The target is a maximum zone-centre phonon frequency without LO shift of 144 cm⁻¹, within 20 cm⁻¹, among 13 crystals of three elements. Each candidate is calculated in turn with PET-OMat-S, using UPET 0.3.1. Known values of mean atomic mass for all candidates are listed below.

| candidate | structure | mean atomic mass (u) |
|---|---|---|
| CrFe3O6 | R3 | 31.6 |
| Cr2MoPb6 | C222 | 160.3 |
| Sc3MoN | Pm-3m | 49.0 |
| Mg2AgGe | F-43m | 57.3 |
| Ge2SnS3 | Immm | 60.0 |
| RbCaF3 | cubic perovskite | 36.5 |
| In4CoPd | P4/mmm | 104.1 |
| TiMoN | Cmmm | 52.6 |
| Nb3WO8 | Cmmm | 49.2 |
| RuSnS4 | Cmmm | 58.0 |
| CuPdSn8 | C222 | 112.0 |
| ZrNbAg2 | Amm2 | 100.0 |
| Al6SbAs5 | P3m1 | 54.9 |

For crystals of three elements, earlier results show that the maximum zone-centre phonon frequency without LO shift is mostly lower where the mean atomic mass is higher. This rule guides which candidate comes next.

A first calculation, for Ge2SnS3, yields 201 cm⁻¹.

With the result too high, ZrNbAg2 is chosen for its higher mean atomic mass of 100.0 u. It returns 184 cm⁻¹.

Since the result exceeds the target, In4CoPd follows, its mean atomic mass being higher at 104.1 u. The result is 178 cm⁻¹.

Too high a value calls for a higher mean atomic mass. The candidate CuPdSn8, with 112.0 u, is calculated next and gives 155 cm⁻¹.

That value meets the target of 144 cm⁻¹, so this crystal is the one looked for.